The question here is at which biaxial strain in the (100) plane the mean nearest-neighbour distance of AlAg2Pt2As (P4mm) comes to 2.5465 Å, to within 0.0010 Å. Calculations with PBEsol in VASP are used to find it. Keep in mind that runs are possible at -1, -0.5, 0, +0.5 and +1 % and at no other settings.

We start with 0 % and obtain 2.5498 Å.

We know that stretching a crystal usually moves its atoms apart. With the current value too high, this points to −0.5 % as the next setting, and the run there gives 2.5446 Å.

Since the neighbouring settings −0.5 % and 0 % give results on either side of the target of 2.5465 Å, and both fall outside the tolerance, the search cannot succeed with the settings available. The nearer result belongs to −0.5 %, at 2.5446 Å. Linear interpolation between the two suggests a setting of about −0.32 %.